## Control of the mean nearest-neighbour distance of BiSbTe3 (R-3m) by way of the share of Te replaced by Se

This search looks for the share of Te replaced by Se at which the mean nearest-neighbour distance of BiSbTe3 (R-3m) equals 3.068 Å, with a tolerance of 0.010 Å. The calculations are done with PBE+D3(BJ) in VASP 6.6.1. Only the settings 0, 8.3, 58.3, 91.7 and 100 % can be computed.

The first run, at 91.7 %, gives 2.872 Å. Since the value is too low and one run cannot indicate the direction, 100 % is tried next and gives 2.869 Å. The last step went the wrong way. The next run is therefore at 58.3 %, on the other side, and gives 2.953 Å. A straight line through the last two runs reaches the target at about 1.2 %. The nearest available setting is 0 %, which gives 3.066 Å. This meets the tolerance. The search is complete.